The task is to find the biaxial strain in the (11-20) plane at which the electronic permittivity of La2O3 (P-3m1) reaches 4.964, within 0.006. PBEsol calculations in the unnamed code provide the answer. The available runs cover -4.5, -3, -1.5 and 0 % and no settings in between.

At 0 %, the first run yields 4.888. The search opens at the extreme end of the range, and the result there is too low. That leaves settings on one side only. We run −1.5 % next and obtain 4.923.

A straight line through the last two runs reaches the target at about −3.3 %. The nearest available setting is −3 %, which gives 4.966. That result meets the tolerance, and the search ends after three runs.